I looked for a surface energy of 1.205 J/m², within 0.030 J/m², among 11 films with (111) faces. Each candidate was calculated in turn, using EAM in LAMMPS 22 Jul 2025.

Below is what earlier calculations give for the mean nearest-neighbour distance of each candidate.

| candidate | crystal structure | film | mean nearest-neighbour distance (Å) |
|---|---|---|---|
| Au(111) | fcc | 9.5 Å | 2.779 |
| FePd3(111) | Cu3Au type | 9.0 Å | 2.666 |
| Fe3Ni(111) | Cu3Au type | 6.0 Å | 2.446 |
| AuPt3(111) | Cu3Au type | 4.6 Å | 2.648 |
| AlCu3(111) | Cu3Au type | 6.4 Å | 2.549 |
| Co(111) | fcc | 18.3 Å | 2.503 |
| NiAu3(111) | Cu3Au type | 4.6 Å | 2.625 |
| Cu3Au(111) | Cu3Au type | 8.8 Å | 2.570 |
| Al3Ni(111) | Cu3Au type | 13.3 Å | 2.638 |
| Pd(111) | fcc | 9.1 Å | 2.691 |
| Ag3Pd(111) | Cu3Au type | 11.8 Å | 2.799 |

Earlier results help here. For films with (111) faces, those with a larger mean nearest-neighbour distance mostly show a lower surface energy. So the mean nearest-neighbour distance guides the search.

First up was Co(111). The result was 1.954 J/m².

That is too high, so I picked a crystal with a larger mean nearest-neighbour distance: Au(111), at 2.779 Å. It gave 1.196 J/m².

That matches 1.205 J/m² within the tolerance. This is the one. It took two runs.